**Adjustment of the lattice parameter a of AlGa3SbAs3 (Pmm2) by share of As replaced by P**

The aim is to determine the share of As replaced by P for which AlGa3SbAs3 (Pmm2) attains a lattice parameter a of 4.04 Å, within a tolerance of 0.01 Å. The calculations are carried out in UPET with PET-OMat-S. Calculations are available only at the following settings: 0, 33.3, 66.7 and 100 %.

The initial setting is 0 %, and the corresponding result is 4.15 Å. At the extreme setting used first, the value was too high. This leaves only the settings on one side to be tried. The run at 66.7 % gives 4.06 Å. The direction of the last step was correct, but its size was too small. Continuing in the same direction, the run at 100 % gives 4.01 Å. No available setting meets the tolerance. The target of 4.04 Å lies between the results for the neighbouring settings 66.7 % and 100 %, but neither is close enough. The closer of the two is 66.7 %, with 4.06 Å. Linear interpolation between the two results reaches the target at about 80 %.

Each of the preceding runs appears below, listed in the order of calculation.

\begin{tabular}{lr}
\hline
share replaced (\%) & a (Å) \\
\hline
0 & 4.15 \\
66.7 & 4.06 \\
100 & 4.01 \\
\hline
\end{tabular}